Looking among 12 crystals of space group Fm-3m for a maximum lasting d-shell moment of 1.10 μB within 0.10 μB. Maximum lasting d-shell moment is calculated for one candidate at a time, with PBEsol+DMFT in w2dynamics 1.1.5 on the bands of Quantum ESPRESSO 7.5. Structures were relaxed beforehand with r2SCAN. The DMFT results are for the paramagnetic state at 600 K.

Earlier calculations give the maximum instantaneous d-shell moment of each candidate:

| candidate | max. instantaneous moment of a d shell (μB) |
|---|---|
| Ba2HfNbO6 | 1.48 |
| HfTiF6 | 2.00 |
| Ba2NbFeO6 | 4.73 |
| In2Co6CN | 1.49 |
| K2HfRuO6 | 1.99 |
| Ba2FeBiO6 | 3.53 |
| Sr2LuFeO6 | 3.16 |
| HfVF6 | 2.98 |
| Sr2ZrPdO6 | 1.09 |
| HfTiBr6 | 2.10 |
| Co7Pt | 1.72 |
| MnFe7 | 3.30 |

In earlier results for crystals of space group Fm-3m, the maximum lasting d-shell moment is mostly larger when the maximum instantaneous d-shell moment is larger. This is used to pick candidates.

Beginning with Ba2HfNbO6, the result is 0.39 μB. The result is too low, so HfTiF6 follows, its maximum instantaneous d-shell moment larger at 2.00 μB. Result 1.97 μB. By a straight line through the last two points, the target lies near 1.71 μB in maximum instantaneous d-shell moment. Co7Pt (1.72 μB) is nearest and gives 1.08 μB. This is the crystal sought, found after three runs.